Here we search among 10 crystals that contain scandium for one with a formation energy of -1.90 eV/atom, within 0.08 eV/atom. Each candidate is calculated in turn with PBE in VASP.

From earlier calculations, the mean nearest-neighbour distance of each candidate is already known, and the table below lists these values.

| candidate | structure | mean nearest-neighbour distance (Å) |
|---|---|---|
| Sc2AlInN4 | C2/m | 2.176 |
| ScIn2Cu3O6 | C2/m | 1.933 |
| Sc4SeN3 | Pm-3m | 2.402 |
| Sc2Tl | P6_3/mmc | 3.004 |
| Y2ScAl2N5 | C2/m | 2.105 |
| YScTa2O8 | C2 | 1.968 |
| RbScHf2O6 | Amm2 | 2.103 |
| LuScN2 | C2/m | 2.287 |
| YSc2AlN4 | R3m | 2.236 |
| ScTaN2O | Cmmm | 1.959 |

Previous results for crystals that contain scandium point to a simple trend, in which those with a larger mean nearest-neighbour distance mostly also have a higher formation energy. The choice of candidates follows this trend.

Starting with RbScHf2O6, we get -3.11 eV/atom. The result is below the target, so we pick a crystal with a larger mean nearest-neighbour distance. Sc4SeN3, at 2.402 Å, gives -1.41 eV/atom. A linear estimate from the last two results places the target near a mean nearest-neighbour distance of 2.316 Å. The closest remaining candidate is LuScN2, at 2.287 Å, which gives -1.88 eV/atom. This is the crystal we were looking for, and the search ends here.